Our question concerns SiGeN2O (P2_1): which biaxial strain in the (100) plane yields a minimum direct gap of 5.16 eV within 0.04 eV? We proceed by running HSE06@PBE calculations in GPAW 26.7.0. Before these calculations, the structures were relaxed using PBE, which is not the method used for the values here. Since calculations could be done at -3, -1.5, 0, +1.5 and +3 % only, the question must be answered among these values.

The first run, at −1.5 %, gives 5.37 eV.
This is too high, and a single run does not tell us which way to move, so a second run is made at +1.5 %. It gives 4.94 eV.
Drawing a straight line through the last two results, we expect the target near 0.0 %. We therefore run at 0 %, the closest available setting, and obtain 5.17 eV.
This lies within the tolerance, so 5.16 eV counts as reached after three runs in total.